This entry records the search for the strain along [001] under uniaxial stress at which the minimum direct gap of Nb2O5 (Pmmn) reaches 4.961 eV, within 0.020 eV. Each run is an HSE06@PBE calculation performed in GPAW. Relaxation of the crystal structures had been carried out beforehand with PBEsol. Calculations are available only at the following settings: -2, -1, 0, +1 and +2 %.

The first run, at 0 %, gives 4.839 eV. The value is too low, and one run alone does not indicate how the setting should change. A second calculation at -1 % yields 4.710 eV. The straight line defined by the last two runs meets the target at approximately +0.9 %. The next run is therefore made at +1 %, the nearest available setting, giving 4.967 eV. This lies within the tolerance around the target of 4.961 eV, and the search ends after three runs.